Question: which of the 8 crystals of space group I-4 has a minimum direct gap of 1.602 eV, within 0.040 eV? The minimum direct gap is calculated with WC in GPAW 26.7.0, one candidate at a time. Mean nearest-neighbour distance of the candidates, from earlier calculations:

<table>
<tr><th>candidate</th><th>mean nearest-neighbour distance (Å)</th></tr>
<tr><td>BPO4</td><td>1.480</td></tr>
<tr><td>NaGa2AgTe4</td><td>2.688</td></tr>
<tr><td>BeCdSi2As4</td><td>2.347</td></tr>
<tr><td>ZnGaInTe4</td><td>2.665</td></tr>
<tr><td>Ga4Sb2AsP</td><td>2.465</td></tr>
<tr><td>Ga5As4P</td><td>2.421</td></tr>
<tr><td>Al4Sb2AsP</td><td>2.467</td></tr>
<tr><td>AlCu2BSe4</td><td>2.199</td></tr>
</table>

The choice is guided by earlier results for crystals of space group I-4, in which those with a larger mean nearest-neighbour distance mostly have a smaller minimum direct gap. For BPO4, the first candidate, the minimum direct gap is 7.539 eV. The result exceeds the target. Next: Ga5As4P, whose mean nearest-neighbour distance is larger (2.421 Å). Result: 0.584 eV. A straight line through the last two results puts the target at a mean nearest-neighbour distance of about 2.283 Å. Nearest among those left: BeCdSi2As4 (2.347 Å), which gives 1.149 eV. Linear estimate from the last two results: mean nearest-neighbour distance about 2.288 Å. Closest remaining candidate: AlCu2BSe4, at 2.199 Å. Result: 1.345 eV. The search stops here with no crystal found for the target of 1.602 eV. By the rule of the search and the results so far, the mean nearest-neighbour distance must lie between 1.480 Å and 2.199 Å, but every untried candidate lies outside this range. The closest result was that of AlCu2BSe4, 1.345 eV. Total: four runs.